Goal: find which of 8 crystals of space group P4/mmm that contain oxygen has a volume per atom of 18.7 Å³, within 0.2 Å³. We calculate the volume per atom one candidate at a time with PET-OMat-S in UPET.

We already have the mean atomic mass of each candidate, listed here:

| candidate | mean atomic mass (u) |
|---|---|
| CaCdO2 | 46.1 |
| MnHgPb2O4 | 91.7 |
| CaRuSeO2 | 50.4 |
| WSO2 | 62.0 |
| Sr2VMnO6 | 37.7 |
| BaLaCo2O6 | 49.0 |
| K2TiMoO6 | 31.8 |
| SrZr2PbO6 | 57.3 |

For crystals of space group P4/mmm that contain oxygen, earlier results link a higher mean atomic mass to a larger volume per atom in most cases. That guides which candidate comes next.

Starting candidate SrZr2PbO6. Result: 14.6 Å³. The result lies below the target. Next is MnHgPb2O4, whose mean atomic mass is higher (91.7 u), and it yields 18.6 Å³. This crystal fits 18.7 Å³, so the search closes after two runs.